Change in volume per atom of ReB2 (P6_3/mmc) as a function of pressure

This search varies the pressure for ReB2 (P6_3/mmc). The target is a change in volume per atom of -2.13 %, give or take 0.30 %. The calculations use PET-MAD-S 1.6 in UPET. The settings available for runs are 4, 8, 12 and 16 GPa, and no others.

A run at 4 GPa comes first. It gives -1.53 %. The first run at an extreme setting gave a value that was too high. This leaves settings on one side only. We therefore try 8 GPa. The result is -2.97 %. Neither 4 GPa nor 8 GPa gives a result within the tolerance. Their results lie on either side of -2.13 %. Of the two, 4 GPa comes closer, with -1.53 %. A straight line through both results meets the target at about 5.7 GPa.